We look for the pressure that gives Hf3GeO8 (Cmmm) a minimum direct gap of 1.612 eV, within 0.006 eV. Each run is a PBEsol calculation in CP2K. The atom positions and cell shapes come from an earlier relaxation with r2SCAN. Runs were possible at a fixed set of settings only. These were 0, 3, 6, 9 and 12 GPa.

At 0 GPa, the calculation gives 1.528 eV. The first run sat at one end of the range of settings, and its value was too low. That leaves only settings on one side. The next run uses 6 GPa. It gives 1.589 eV. A linear estimate puts the target at roughly 8.3 GPa. We try 9 GPa, the nearest setting, and get 1.616 eV. The target is reached, and the search ends after three runs.